A wanted volume per atom for NbMo (Cmm2) by adjusting the biaxial strain in the (001) plane

The question is which biaxial strain in the (001) plane gives NbMo (Cmm2) a volume per atom of 16.617 Å³, with a tolerance of 0.010 Å³. r2SCAN calculations in VASP 6.6.1 settle it. Runs are restricted to -1.5, -1, -0.5 and 0 %, and the search is confined to these settings.

The first run, at 0 %, gives 16.703 Å³. It is known that stretching a crystal usually gives it more volume. Because the current value is too high, the next run used -0.5 % and obtained 16.623 Å³. Since the result is within the tolerance, the search ends.